At which biaxial strain in the (001) plane does the density of KLaTi2O6 (P4/mmm) reach 4.961 g/cm³, within 0.020 g/cm³? Calculations with PET-OMat-S+D3(BJ) in UPET answer this. Calculations are available only at -2.4, -1.2, 0, +1.2 and +2.4 %.

A first calculation at 0 % yields 5.132 g/cm³.
The result so far was too high. Since stretching a crystal usually lowers its density, the next run used +1.2 %. It gave 5.051 g/cm³.
The last two runs define a straight line. It meets the target at about +2.5 %. The next run is at +2.4 %, the nearest setting. The result is 4.968 g/cm³.
The result lies within the tolerance. No further runs were needed.

The table below lists all runs described above, in the order in which they were made.

```
strain (%)  density (g/cm³)
0                     5.132
1.2                   5.051
2.4                   4.968
```